### Pressure needed for a given Debye temperature of CaS (rock salt)

This search looks for the pressure at which CaS (rock salt) has a Debye temperature of 479.2 K, within 1.0 K. Each run uses PBE in Quantum ESPRESSO. Runs are available only at 0, 1, 2, 3 and 4 GPa.

The search starts at 0 GPa. The result is 451.5 K.

The starting setting was the most extreme one available. Its value fell short of the target. Settings on the far side do not exist, so the search moved the other way. With 2 GPa, the value is 466.3 K.

A linear estimate from the last two runs puts the target near 3.7 GPa. The closest setting is 4 GPa, which gives 478.9 K.

The search finished after three runs. The last result is within the tolerance.